# Searching films that contain sulfur for a given electron affinity

The question is which of 10 films that contain sulfur has an electron affinity of 3.200 eV, within 0.080 eV. The electron affinity is calculated with HSE06@PBE in GPAW 26.7.0, for one candidate at a time. The structures used here come from an earlier relaxation with r2SCAN.

The table below lists the band gap of each candidate. These values come from earlier calculations.

| candidate | crystal structure | film | band gap (eV) |
|---|---|---|---|
| ZnGa2S4(101) | I-42m | 4.7 Å | 3.345 |
| MgCd5SeS5(10-10) | P31m | 18.6 Å | 2.509 |
| BaTeS2(100) | P-42_1m | 14.4 Å | 2.039 |
| Cd2HgSeS2(010) | Cm | 6.2 Å | 2.195 |
| Ca3SeS2(11-20) | P-6m2 | 10.0 Å | 2.963 |
| AgGaS2(110) | I-42d | 6.1 Å | 3.038 |
| BeS(110) | zinc blende | 20.7 Å | 3.846 |
| InAgS2(110) | Pna2_1 | 10.6 Å | 1.821 |
| Pb2SeS(100) | P4/nmm | 8.5 Å | 1.699 |
| KCSN(010) | Pbcm | 16.4 Å | 5.341 |

Among films that contain sulfur, the band gap and the electron affinity mostly move in opposite directions. So a larger band gap points to a smaller electron affinity. This guides the next choice.

First, ZnGa2S4(101) is calculated. The result is 3.760 eV. The result is too high. The next candidate is BeS(110), with a larger band gap of 3.846 eV. It gives 3.217 eV. This crystal is the one sought. The search took two runs.